Ionisation energy across films with (010) faces: a targeted search

Aim: to find which of 11 films with (010) faces has an ionisation energy of 5.15 eV, within 0.05 eV. The ionisation energy is calculated with LDA in CP2K 2026.2, one candidate at a time. Structural relaxation preceded these calculations and was done with PBEsol. Values of band gap from earlier calculations are given for all candidates in the table below.

| candidate | crystal structure | film | band gap (eV) |
|---|---|---|---|
| AlGaInAs3(010) | Imm2 | 8.2 Å | 1.0 |
| ScAl2InO6(010) | P2_1/c | 5.1 Å | 2.0 |
| B4PN3(010) | Cm | 6.8 Å | 2.1 |
| Ga10Hg5Se6S4(010) | – | 9 Å, S at the surface | 0.8 |
| Ge3TeSeS(010) | Cm | 7.9 Å | 0.8 |
| Mg2ZnO3(010) | Immm | 8.5 Å | 2.4 |
| Ga3In2As3P2(010) | Imm2 | 8.1 Å | 0.8 |
| Ga3AlN4(010) | Cm | 6.3 Å | 2.1 |
| GaInN2(010) | Cm | 10.1 Å | 0.8 |
| Ga2S3(010) | Cc | 9.6 Å | 1.7 |
| CsI3(010) | Pnma | 17.0 Å | 1.7 |

The choice is guided by earlier results for films with (010) faces: in most of them, a larger band gap is accompanied by a higher ionisation energy. Candidate 1: ScAl2InO6(010). Result: 6.55 eV. Above target. Next: Ga10Hg5Se6S4(010), smaller band gap (0.8 eV). Result: 5.18 eV. The crystal sought has thus been found, and the search is complete.